**Crystal selection by density of states near the Fermi level among crystals that contain indium**

This search determines which of 12 crystals that contain indium reaches a density of states near the Fermi level of 0.212 states/eV per atom within 0.010 states/eV per atom. The density of states near the Fermi level is obtained with AM05 in ABINIT 10.8.3, for one candidate per run. Atomic positions and cell parameters were taken from a preceding PBEsol relaxation. Candidates and their known mean atomic mass:

```
candidate,structure,mean atomic mass (u)
InAuO,P4/mmm,109.26
NaInO,P4/mmm,51.27
In2AuSn2,I4/mmm,132.81
LiInO,P4/mmm,45.92
In2CuSn2,I4/mmm,106.12
InAgO,P4/mmm,79.56
InPd3,I4/mmm,108.52
InBi,Immm,161.90
InSb,Immm,118.29
Li2InPd,F-43m,58.78
TaInS2,P-6m2,89.97
Al5In2,I4/mmm,52.08
```

In earlier results for crystals that contain indium, crystals with a higher mean atomic mass mostly also had a higher density of states near the Fermi level, and this is used to direct the search.

The first candidate is Li2InPd. Its density of states near the Fermi level is 0.369 states/eV per atom. Since the value exceeds the target, the search moves to a lower mean atomic mass. LiInO, at 45.92 u, gives 0.149 states/eV per atom. Linear estimate: target at mean atomic mass ≈ 49.60 u. Nearest remaining candidate: NaInO, mean atomic mass 51.27 u. Result: 0.211 states/eV per atom. This is the crystal that was looked for. No further candidates are examined.